The thickness of a film with (10-10) faces is sought at which MgS (wurtzite) has a band gap of 3.300 eV, to within 0.020 eV. The band gap is calculated with PBEsol using VASP 6.6.1. Runs can be performed at 3.5, 7, 10.5 and 13.9 Å, and at no other setting.

Starting at 13.9 Å, the calculation returns 3.166 eV. The first run used the extreme setting at one end of the available range, and its value was already too low. Only settings on one side of it could therefore raise the value, and the next run used 10.5 Å, which gave 3.191 eV. The result approached the target without reaching it. The next run, at 7 Å, continues in that direction and gives 3.292 eV. This lies within the tolerance of the target value, and the search ends here.